Which of 14 crystals that contain indium has a volume per atom of 22.40 Å³, within 0.80 Å³? The volume per atom is calculated with PET-MAD-S 1.6 in UPET 0.3.1, one candidate at a time. Below, each candidate is listed with its known mean atomic mass.

| candidate | mean atomic mass (u) |
|---|---|
| Ga2InP3 (I-4m2) | 57.9 |
| In3Cu (P6_3/mmc) | 102.0 |
| InI (CsCl type) | 120.9 |
| In4SbAsP2 (P-42m) | 89.7 |
| GaInN2 (P4/nmm) | 53.1 |
| La4Mg3InAg8 (Pm-3m) | 100.4 |
| Sc2InF9 (Cmmm) | 31.3 |
| InAuSb2 (P3m1) | 138.8 |
| Al2Ga2InN5 (Imm2) | 37.8 |
| In3W (Fm-3m) | 132.1 |
| AlIn3Sb2P2 (Fmm2) | 84.6 |
| ScInAg2 (Heusler) | 93.9 |
| Al2InB3N6 (Cm) | 23.8 |
| GaInO3 (R-3) | 46.5 |

Earlier results for crystals that contain indium show that those with a higher mean atomic mass mostly have a larger volume per atom. This trend guided the choice of candidates.

1. First, Sc2InF9 is calculated: 16.83 Å³.
2. Too low, so the search moves to a higher mean atomic mass. Ga2InP3, with 57.9 u, gives 21.96 Å³.

This crystal meets the target of 22.40 Å³, so the search stops here.